You wanted to know at which biaxial strain in the (001) plane Ti2N (rutile) has an in-plane stress of 2.17 GPa, to within 0.40 GPa. I ran PET-OMat-S in UPET at several settings to find out. Runs are possible at -1, -0.5, +0.5 and +1 % and at no setting in between.

Starting at +1 %, the calculation gave 3.52 GPa.

With the current value too high, and given that more stretching needs more tensile stress, the sensible next step was +0.5 %. It produced 2.24 GPa.

Since that falls inside the tolerance, no further runs were needed. In total it took two runs.